For AlIn2Cu3O6 (P-3m1) we seek the biaxial strain in the (10-10) plane that brings its mean nearest-neighbour distance to 1.906 Å, allowing a tolerance of 0.001 Å. The calculations are run with PBEsol in VASP 6.6.1. Runs are available at -1, -0.5, 0, +0.5 and +1 % only, so the answer must be sought among these settings.

At 0 % the calculation gives 1.901 Å.

As the current value is too low and stretching a crystal usually moves its atoms apart, the search moves to +0.5 %. This gives 1.906 Å. That result is close enough to the target of 1.906 Å, and the search ends after two runs.